The aim is to find the biaxial strain in the (0001) plane at which the volume per atom of InBSbP (R3m) reaches 22.039 Å³, to within 0.080 Å³. Calculations with PBEsol in Quantum ESPRESSO 7.5 are used for this. Calculations are restricted to -1.5, 0, +1.5 and +3 %, with no values in between.

Starting at 0 % gives 21.477 Å³.

So far the value is too low. It is known that stretching a crystal usually gives it more volume. Accordingly, +1.5 % is tried next and gives 21.997 Å³. This is within the tolerance, so the search ends.